We have 9 crystals of three elements and want one whose effective hole mass is 0.96 mₑ, give or take 0.03 mₑ. The effective hole mass is calculated with VASP at the r2SCAN level, one crystal at a time. Here is the minimum direct gap of each candidate, as found in earlier calculations.

```json
[
  {"candidate": "K3SeF", "structure": "Pm-3m", "minimum direct gap (eV)": 2.949},
  {"candidate": "Li4Br3Cl", "structure": "Pm-3m", "minimum direct gap (eV)": 6.296},
  {"candidate": "Hf2As2S", "structure": "P-3m1", "minimum direct gap (eV)": 1.252},
  {"candidate": "Al3Ga2Sb5", "structure": "Imm2", "minimum direct gap (eV)": 1.225},
  {"candidate": "ZnCd4Te5", "structure": "R3m", "minimum direct gap (eV)": 1.136},
  {"candidate": "Ga3InAs4", "structure": "I-42m", "minimum direct gap (eV)": 0.612},
  {"candidate": "Cd8Te7Se", "structure": "Pmm2", "minimum direct gap (eV)": 1.024},
  {"candidate": "Al2GaP3", "structure": "I-4m2", "minimum direct gap (eV)": 2.169},
  {"candidate": "Al4GaP5", "structure": "Imm2", "minimum direct gap (eV)": 1.946}
]
```

Among crystals of three elements, a larger minimum direct gap has mostly gone with a larger effective hole mass in earlier results, and this helps us decide what to try next.

First, ZnCd4Te5: the calculation gives 0.22 mₑ.

Too low. Following the rule of thumb, we move to a larger minimum direct gap and try Li4Br3Cl (6.296 eV), which gives 0.97 mₑ.

The result is near enough to 0.96 mₑ, and this crystal is the one we wanted.